## Screening crystals that contain tin for a crystal with a given maximum zone-centre phonon frequency without LO shift

To find a crystal among 11 crystals that contain tin whose maximum zone-centre phonon frequency without LO shift is 158 cm⁻¹, within 10 cm⁻¹, we run PBEsol calculations in CP2K 2026.2 for one candidate at a time.

The mean atomic mass of each candidate is already known and is listed below.

| candidate | mean atomic mass (u) |
|---|---|
| Si7Sn (P3m1) | 39 |
| AuPdSn8 (C222) | 125 |
| Ge7Sn8C (F-43m) | 92 |
| In2SnTe (I-42d) | 119 |
| MoSnSe4 (Imma) | 88 |
| SiGe2Sn (P-4m2) | 73 |
| SnC (P6_3mc) | 65 |
| GeSnS2 (P4/mmm) | 64 |
| Si6GeSn5 (P3m1) | 70 |
| SrSnPCl (R3m) | 68 |
| InSn (NiAs type) | 117 |

Since earlier results for crystals that contain tin show that a higher mean atomic mass mostly goes with a lower maximum zone-centre phonon frequency without LO shift, this trend serves as a guide in the search. The search opens with SrSnPCl, whose maximum zone-centre phonon frequency without LO shift is 273 cm⁻¹. The value lies above the target, so the next candidate should have a higher mean atomic mass. We choose MoSnSe4 (88 u) and obtain 248 cm⁻¹. Being above the target, this points to a higher mean atomic mass, so we try Ge7Sn8C at 92 u. It yields 395 cm⁻¹. The result for Ge7Sn8C moved away from the target, against the rule of thumb, so the mean atomic mass is evidently not all that matters. Since the result is too high, we move to In2SnTe, whose mean atomic mass of 119 u is higher. Its result is 188 cm⁻¹. Joining the two most recent results by a straight line, the target should lie at a mean atomic mass of roughly 123 u. We therefore try AuPdSn8 (125 u) and obtain 151 cm⁻¹. This is the crystal we wanted, and the search ended after five runs.